At which pressure does the band gap of Al3As2P (Imm2) come to 1.402 eV, within 0.007 eV? We answer this with PBE calculations in GPAW. Calculations can be run at 0, 1.5, 3 and 6 GPa and at no other settings.

Run 1 at 0 GPa gives 1.476 eV. Since the first run, at an extreme setting, came out too high, settings on only one side are left. Next: 1.5 GPa, giving 1.441 eV.

By a straight line through the last two points, the target lies near 3.2 GPa. At 3 GPa, the closest available, the result is 1.407 eV. This is close enough to the target, and the search ends after three runs.